The question is at which biaxial strain in its plane the minimum direct gap of Ge2SeS (single layer) reaches 1.03 eV, within 0.02 eV. We answer it with PBE calculations in PySCF 2.15.1. Keep in mind that the geometries come from an earlier relaxation with PBEsol. For this question, the choice is limited to -2, -1, 0, +1 and +2 %, since those are the only settings at which runs are possible.

At 0 %, the result is 1.12 eV. Too high. One run is not enough to know which way to go, so the next run is at −2 %. It gives 0.96 eV. Drawing a straight line through the last two results, the target falls at about −1.1 %. The nearest setting we can use is −1 %. It gives 1.04 eV. This is acceptably close to the target of 1.03 eV, so the search is complete.